Pressure as a handle on the lattice parameter a of MnGeO3 (R3c)

Here's the question: at which pressure does the lattice parameter a of MnGeO3 (R3c) reach 5.1245 Å, to within 0.0030 Å? We answer it with r2SCAN calculations in VASP. The runs available to us cover 0, 2.5, 5, 7.5 and 10 GPa, and nothing in between.

Our first run is at 5 GPa, and it returns 5.1098 Å. With the value too low, and given that pressure usually shortens the lattice parameters, the next setting to try is 0 GPa. It gives 5.1419 Å. From a linear estimate based on the last two runs, the target should be near 2.7 GPa, so the next run is at 2.5 GPa, the nearest available, giving 5.1262 Å. So we are within the tolerance of the target and can stop here.

Here are all the runs from above, listed in the order they were done.

```
pressure (GPa)   a (Å)
5               5.1098
0               5.1419
2.5             5.1262
```